Protocol: the biaxial strain in the (001) plane needed for a target in-plane stress of WO3 (P-42_1m)

Aim: the biaxial strain in the (001) plane that brings the in-plane stress of WO3 (P-42_1m) to -3.6 GPa, within 0.3 GPa. Method: PBE in GPAW 26.7.0. The set of settings I can compute is fixed to -1.5, -0.75, +0.75 and +1.5 %, and no other setting can be checked.

Run 1 is at +0.75 %. It gives 1.3 GPa. The last run left the value too high. Given that more stretching needs more tensile stress, the next setting should be -1.5 %. With it I get -3.6 GPa. The result lies within the tolerance. I end the search after two runs.